# The effective electron mass of crystals of space group P-6m2 and a search for a target value

There are 12 crystals of space group P-6m2 to choose from. The aim is an effective electron mass of 0.54 mₑ, within 0.02 mₑ. Candidates are calculated one after the other with PBEsol in Quantum ESPRESSO. The minimum direct gap of every candidate is known from earlier calculations. It is shown below.

```
candidate   minimum direct gap (eV)
Y2ScAlO6                       3.13
Sc5GaN6                        1.55
Na2LiCuS2                      0.60
Sc2AlInO6                      2.76
Na2LiCuTe2                     0.69
ScAlCu2O4                      2.07
Zn2BrCl3                       0.85
Y5GaN6                         0.98
Cs3BrCl2                       4.48
Tl3Br2Cl                       1.70
Sc2AlGaO6                      3.37
Sc2GaInO6                      2.62
```

We use a rule from earlier results for crystals of space group P-6m2. In these crystals, the effective electron mass mostly rises with the minimum direct gap. So a larger minimum direct gap points to a larger effective electron mass. The first crystal tried is Sc5GaN6. The result is 0.51 mₑ. The value lies below the target. So the next candidate should have a larger minimum direct gap. We take Tl3Br2Cl, whose minimum direct gap is 1.70 eV. The result is 0.24 mₑ. Against the rule of thumb, Tl3Br2Cl moved the value away from the target. The minimum direct gap is therefore not the only thing that matters. The search proceeds. Since the result is too low, the next candidate has a larger minimum direct gap. It is Y2ScAlO6, whose minimum direct gap is 3.13 eV. The calculation gives 0.88 mₑ. Drawing a straight line through the two latest results gives a minimum direct gap of about 2.37 eV. The nearest candidate left is Sc2GaInO6, with a minimum direct gap of 2.62 eV. Its result is 0.40 mₑ. A straight line through the last two results puts the target at a minimum direct gap of about 2.77 eV. Among the remaining candidates, Sc2AlInO6 comes nearest, at 2.76 eV. It gives 0.56 mₑ. This value is close enough to 0.54 mₑ. The search is complete after five runs.